We want to find the biaxial strain in the (100) plane at which SiO2 (rutile) has a maximum zone-centre phonon frequency without LO shift of 935.56 cm⁻¹, allowing 2.00 cm⁻¹ either way. Each run is a calculation with PBEsol in VASP. Runs are available at -1.6, -0.8, 0, +0.8 and +1.6 % and at no other settings.

To begin, we try −1.6 %. The result is 942.23 cm⁻¹.

The value from the first run, made at the end of the range, is too high. The remaining settings all lie on one side, so −0.8 % comes next. It yields 934.18 cm⁻¹. This lies within the tolerance, so we are done.